# Setting the biaxial strain in the (001) plane for a target strain normal to the plane in Al2GaAs3 (I-4m2)

Which biaxial strain in the (001) plane brings the strain normal to the plane of Al2GaAs3 (I-4m2) to -1.67 %, give or take 0.20 %? Runs with MACE-MPA-0 in MACE settle it. The available runs cover -2, -1, +1 and +2 % and nothing in between.

The search opens at -1 %, where the result is 1.24 %. So far the result is too high, and a crystal that is stretched in a plane usually gets thinner across it. That points the search toward +1 %, where the value becomes -1.18 %.

That step went the right way but not far enough, so the next run goes further, to +2 %. It gives -2.35 %. No setting reaches the target of -1.67 %. It lies between the results for the neighbouring settings +1 % and +2 %, but neither is within the tolerance. The closer of the two is +1 %, with -1.18 %, and a straight line between the two results meets the target at about +1.4 %.